Among 13 crystals that contain chlorine, I want the one whose Debye temperature comes to 149 K within 8 K. The Debye temperature is calculated with PBE in VASP, candidate by candidate. Table of volume per atom for the candidates, taken from earlier calculations:

```
candidate,volume per atom (Å³)
Na3ICl2 (P-3m1),26.685
Cs2LaAgCl6 (Fm-3m),34.058
SrCdPCl (Pmm2),27.254
K3TlCl4 (Pm-3m),33.072
Pb2BrClF2 (P4mm),22.339
Cs2ReCl6 (Fm-3m),33.114
GaCuPCl (R3m),21.003
K2HfCl6 (Fm-3m),29.685
Na4BrCl3 (I4/mmm),24.096
CsPbI2Cl (Pmmm),45.728
Ag4BrCl3 (Pm-3m),22.776
Na6BrCl5 (Cmmm),23.721
Na3Li2Cl5 (C2/m),20.679
```

Among crystals that contain chlorine, a larger volume per atom has mostly gone with a lower Debye temperature in earlier results, so I let the volume per atom guide my choice.

1. For Cs2ReCl6, the first candidate, the Debye temperature is 115 K.
2. The result is too low. Next is K2HfCl6, with a volume per atom of 29.685 Å³, which is smaller. It gives 151 K.

This is the crystal I was looking for, and the search ends after two runs.